This memo tracks a search: for In6As5P (P3m1), what biaxial strain in the (0001) plane brings the in-plane stress to 1.435 GPa within 0.300 GPa? Each run uses r2SCAN+D3(BJ)-ATM in the unnamed code. Keep in mind that the calculations can only be done at -2.4, -1.2, +1.2 and +2.4 %.

First up is +2.4 %, giving 2.739 GPa.

So far the result is too high. We know that more stretching needs more tensile stress, so that points to +1.2 % as the next setting. It gives 1.460 GPa.

The search ends here, since this is within the tolerance. Total: two runs.